Using PBEsol in VASP 6.6.1, we look for the pressure that brings the mean nearest-neighbour distance of ZrHfO4 (P4/mmm) to 2.1674 Å, within 0.0020 Å. You may choose only among 0, 5, 10 and 15 GPa, since no other settings can be run.

As a starting point, we take 0 GPa. The result is 2.1797 Å.

At this point the value is too high. It is known that pressure usually brings the atoms closer together, so the search moves to 10 GPa. The result there is 2.1544 Å.

A linear estimate from the last two runs puts the target near 4.9 GPa. The nearest setting we can use is 5 GPa. It gives 2.1665 Å.

This is within the tolerance, so the search ends after three runs.